To find the biaxial strain in the (001) plane that brings the band gap of BiF3 (Pnma) to 4.563 eV within 0.004 eV, a series of PBE calculations was run in GPAW 26.7.0. Calculations are, however, available only at -4.5, -3, -1.5 and 0 %, so the answer must be drawn from these settings alone.

The first run, at -1.5 %, gives 4.535 eV. The value falls short of the target. Since one run alone does not reveal the direction of change, a further calculation is performed at -4.5 %, yielding 4.475 eV. Taking the last two results to lie on a straight line gives an estimate of about -0.1 %, and the run is made at the nearest available setting, 0 %. It gives 4.564 eV. With the target met to within the tolerance, nothing further is required.